The aim is to find the biaxial strain in the (100) plane at which B4AsN3 (Pmm2) has a density of 4.378 g/cm³ to within 0.005 g/cm³, using PBEsol in VASP. Only -0.5, 0, +0.5 and +1 % can be used as settings for the runs.

We started at 0 %, which gives 4.407 g/cm³. The value so far is too high. Since stretching a crystal usually lowers its density, the next run uses +1 %, which gives 4.349 g/cm³. Drawing a straight line through the last two results suggests about +0.50 %. The nearest setting we can use is +0.5 %, giving 4.375 g/cm³. Close enough to 4.378 g/cm³, so the search is complete.